**Search among crystals that contain chromium for a target maximum zone-centre phonon frequency without LO shift**

Among 15 crystals that contain chromium, a crystal with a maximum zone-centre phonon frequency without LO shift of 678 cm⁻¹, to within 20 cm⁻¹, was sought. Candidates were calculated one after another with SevenNet-l3i5, using SevenNet 0.13.0. The following table records the volume per atom of the candidates, taken from calculations made earlier.

```json
[
  {"candidate": "Cr3Fe3Sn2", "structure": "Amm2", "volume per atom (Å³)": 13.728},
  {"candidate": "CrSi2", "structure": "P6_222", "volume per atom (Å³)": 11.894},
  {"candidate": "Cr2WMoN4", "structure": "P3m1", "volume per atom (Å³)": 9.352},
  {"candidate": "Nb2CrN3", "structure": "P-6m2", "volume per atom (Å³)": 10.158},
  {"candidate": "ZrHfCrN3", "structure": "Imm2", "volume per atom (Å³)": 11.050},
  {"candidate": "Ta2CrC3", "structure": "C2/m", "volume per atom (Å³)": 10.471},
  {"candidate": "YCrO3", "structure": "Pnma", "volume per atom (Å³)": 11.436},
  {"candidate": "Ta4CrC5", "structure": "R-3m", "volume per atom (Å³)": 10.803},
  {"candidate": "Hf2CrN3", "structure": "P-3m1", "volume per atom (Å³)": 10.648},
  {"candidate": "Ti3CrC2N2", "structure": "Cmmm", "volume per atom (Å³)": 9.612},
  {"candidate": "La2CrNiO6", "structure": "R-3", "volume per atom (Å³)": 12.051},
  {"candidate": "Cr3Si", "structure": "Fm-3m", "volume per atom (Å³)": 11.633},
  {"candidate": "Ti4Cr2AlSn", "structure": "R-3m", "volume per atom (Å³)": 15.848},
  {"candidate": "LaCr2B6", "structure": "Immm", "volume per atom (Å³)": 9.577},
  {"candidate": "MnCrSb2", "structure": "Pnnm", "volume per atom (Å³)": 20.028}
]
```

For crystals that contain chromium, previous results indicated that the volume per atom and the maximum zone-centre phonon frequency without LO shift mostly moved in opposite directions, those with a larger volume per atom having a lower maximum zone-centre phonon frequency without LO shift. This informed the selection. Starting with MnCrSb2, the calculation gave 202 cm⁻¹. To raise the result, a candidate with a smaller volume per atom was selected, namely Cr3Fe3Sn2 (13.728 Å³). It gave 280 cm⁻¹. As the value fell short of the target, the next candidate was Cr2WMoN4, whose volume per atom was smaller at 9.352 Å³. The result was 728 cm⁻¹. A linear estimate based on the last two results gave a volume per atom of about 9.840 Å³. The candidate Ti3CrC2N2, with 9.612 Å³, was closest and resulted in 670 cm⁻¹. The value agreed with the target of 678 cm⁻¹, so this crystal was taken as the one sought.